The aim is to find, among 11 crystals of space group R3m, one with an elastic constant C11 of 140.19 GPa, within 6.00 GPa. Candidates are calculated one by one with MACE-MPA-0 in MACE. Earlier calculations give the volume per atom of each candidate:

<table>
<tr><th>candidate</th><th>volume per atom (Å³)</th></tr>
<tr><td>AlIn4As5</td><td>28.3</td></tr>
<tr><td>Ge2Sn5C3</td><td>21.2</td></tr>
<tr><td>SiGe9</td><td>23.0</td></tr>
<tr><td>Ni2Pd2Pt3</td><td>14.5</td></tr>
<tr><td>Hf2CoAuSn2</td><td>20.7</td></tr>
<tr><td>Zn4Cd3HgSe8</td><td>26.9</td></tr>
<tr><td>InAgAsCl</td><td>28.9</td></tr>
<tr><td>AlIn3SbN3</td><td>18.1</td></tr>
<tr><td>Pt3SnPbTeS</td><td>23.7</td></tr>
<tr><td>Li4ZnGaAg2</td><td>15.7</td></tr>
<tr><td>Mg5Se2S3</td><td>24.9</td></tr>
</table>

In earlier results for crystals of space group R3m, volume per atom and elastic constant C11 mostly move in opposite directions. A candidate with a larger volume per atom is therefore expected to have a lower elastic constant C11.

Ni2Pd2Pt3 comes first. Its elastic constant C11 is 317.64 GPa. The last result is too high. A larger volume per atom points to Mg5Se2S3 (24.9 Å³), which gives 79.08 GPa. By a straight line through the two latest results, the target lies near a volume per atom of 22.2 Å³. SiGe9, at 23.0 Å³, is nearest and gives 139.98 GPa. The result lies within the tolerance, so this is the crystal being sought.